Matching a desired effective electron mass within single layers

This search goes through 12 single layers to find an effective electron mass of 0.406 mₑ within 0.030 mₑ. The calculations use PBE in SIESTA, one candidate at a time. The table below gives the minimum direct gap of each candidate. All values come from earlier calculations.

| candidate | minimum direct gap (eV) |
|---|---|
| HfSeS | 1.600 |
| BaBi2Te4 | 1.286 |
| PbBi2Te4 | 1.354 |
| PbBr2 | 3.207 |
| BiSbTeSe2 | 1.217 |
| PbCl2 | 3.611 |
| SiF4 | 6.749 |
| GaSBr | 1.601 |
| PbI2 | 2.964 |
| Sn4SeS7 | 1.376 |
| SnSeS | 1.363 |
| PbF4 | 2.162 |

For single layers, earlier results link the minimum direct gap to the effective electron mass. Those with a larger minimum direct gap mostly have a larger effective electron mass. The search makes use of this trend. The search starts with Sn4SeS7, which gives 0.369 mₑ. The result is below the target. A larger minimum direct gap is chosen next: HfSeS, with 1.600 eV, which gives 0.389 mₑ. This crystal meets the target within the tolerance. The search is complete.